Which pressure brings MgZnSn2O6 (R3) to the wanted mean nearest-neighbour distance?

Our target is a mean nearest-neighbour distance of 2.024 Å for MgZnSn2O6 (R3), within 0.001 Å. We vary the pressure and calculate each setting with PBEsol in VASP. We restrict the search to 0, 2, 4, 6 and 8 GPa, since the setup allows runs at these settings only.

We begin with a run at 0 GPa, which gives 2.038 Å. The result so far is too high. Since pressure usually brings the atoms closer together, the search moves to 4 GPa, which gives 2.024 Å. This is within the tolerance, so the search ends.